We want the shear strain between [010] and [001] at which TiO2 (Pbca) has a minimum direct gap of 3.85 eV, with a tolerance of 0.01 eV. Each run is an HSE06 calculation in VASP 6.6.1. Before these calculations, the structures had been relaxed with r2SCAN, which is a different method. The available settings are 0, +1.8, +3.6 and +5.4 %. Values between them cannot be run.

The first setting tried is 0 %, which gives 3.79 eV. The result of the first run, made at the edge of the range of settings, was below the target. This leaves settings on one side only. Of these, +1.8 % is run next, with the result 3.80 eV. That was a step in the right direction, though not far enough. At +3.6 %, further on, the result is 3.84 eV. This result is within the tolerance, and the search ends after three runs.